# Matching a target defect formation energy within oxygen vacancies

We search 13 oxygen vacancies for a defect formation energy of 6.024 eV, within 0.100 eV, with one r2SCAN calculation in the unnamed code per candidate. From earlier calculations, the candidates have the following maximum shifts of a host atom.

```
candidate   crystal structure                                                     defect  max. shift of a host atom (Å)
Al2Ga2GeO8               C2/m        O vacancy (next to 1 Al and 2 Ga), cell of 38 atoms                          0.244
Ba2NbFeO6              P4/mmm        O vacancy (next to 1 Fe and 1 Nb), cell of 29 atoms                          0.158
Lu2Si2O7             P4_12_12                  O vacancy (site 2 of 4), cell of 43 atoms                          0.224
MgZn7O8                    Pm                  O vacancy (site 3 of 8), cell of 31 atoms                          0.266
CaGe2O5                   P-1                  O vacancy (site 5 of 5), cell of 31 atoms                          0.329
Ba6Bi3O2               I4/mmm                                O vacancy, cell of 32 atoms                          0.387
TiRuO4                P-42_1m        O vacancy (next to 2 Ru and 1 Ti), cell of 23 atoms                          0.300
CaMo2PbO8                 I-4                  O vacancy (site 2 of 2), cell of 23 atoms                          0.277
Ti6NO2                  P-31m                                O vacancy, cell of 26 atoms                          0.044
InGaZnO4                 Imma  O vacancy (next to 2 Ga, 1 In and 1 Zn), cell of 27 atoms                          0.730
MgSb2O6              P4_2/mnm                  O vacancy (site 1 of 2), cell of 35 atoms                          0.244
MgO                  wurtzite                                O vacancy, cell of 47 atoms                          0.033
LiNiP2O7                   C2                  O vacancy (site 4 of 4), cell of 32 atoms                          0.917
```

For oxygen vacancies, earlier results indicate that the defect formation energy is mostly lower where the maximum shift of a host atom is larger. This guides the choice.

First, the O vacancy in Ba2NbFeO6 is calculated, giving 4.547 eV.

A smaller maximum shift of a host atom should raise the result, so the O vacancy in MgO (0.033 Å) is calculated next, giving 6.699 eV.

A straight line through the last two points gives a maximum shift of a host atom of about 0.072 Å. We take the O vacancy in Ti6NO2, whose maximum shift of a host atom of 0.044 Å is nearest among those left, and obtain 5.701 eV.

Based on the results so far and the search rule, the wanted crystal should have a maximum shift of a host atom between 0.033 Å and 0.044 Å, but none of the untried candidates falls in this range. The closest result was that of the O vacancy in Ti6NO2, 5.701 eV.